The target was a lattice parameter c of 11.62 Å for NbP (I4_1md), with a tolerance of 0.02 Å, and the setting to find was the share of P replaced by As. All runs used PBE in VASP. The calculations could only be run at 0, 25, 62.5, 87.5 and 100 %.

Starting at 100 %, I got 11.76 Å. The result from the first run, made at an end setting, was too high. Because no setting existed past that end, the search could only continue in one direction, and 87.5 % gave 11.71 Å. The last two runs, joined by a straight line, pointed to about 65 %. The closest setting I could use was 62.5 %, and it gave 11.62 Å. The result was within the tolerance, which ended the search after three runs.